## Searching crystals that contain oxygen for the desired density

This section follows a search through 9 crystals that contain oxygen for a density of 5.92 g/cm³, with a tolerance of 0.09 g/cm³, where each candidate was calculated in turn with vdW-DF-cx in SIESTA.

The following table gives the known mean atomic mass of each candidate.

<table>
<tr><th>candidate</th><th>structure</th><th>mean atomic mass (u)</th></tr>
<tr><td>Mn2CrO4</td><td>C2/c</td><td>32.27</td></tr>
<tr><td>As2SeO2</td><td>I4/mmm</td><td>52.16</td></tr>
<tr><td>GeO2</td><td>rutile</td><td>34.88</td></tr>
<tr><td>SnO</td><td>Pbcm</td><td>67.35</td></tr>
<tr><td>WSiO5</td><td>I4mm</td><td>41.70</td></tr>
<tr><td>TiGeO3</td><td>cubic perovskite</td><td>33.70</td></tr>
<tr><td>LaAl2BiO6</td><td>I-42m</td><td>49.78</td></tr>
<tr><td>KSrHfBiO6</td><td>F-43m</td><td>61.02</td></tr>
<tr><td>Ba3Mo2O7</td><td>I4/mmm</td><td>59.66</td></tr>
</table>

For crystals that contain oxygen, previous results indicate that the density is mostly higher when the mean atomic mass is higher, and the search made use of this.

WSiO5 is taken first, and its density comes to 4.62 g/cm³. Since the result lies below the target, the next candidate has a higher mean atomic mass. It is Ba3Mo2O7, at 59.66 u, and it gives 6.83 g/cm³. A linear estimate from the two latest results places the target near a mean atomic mass of 52.26 u, so As2SeO2, whose mean atomic mass of 52.16 u is the closest among those remaining, is next. It gives 5.89 g/cm³. This crystal meets the target within the tolerance and ends the search.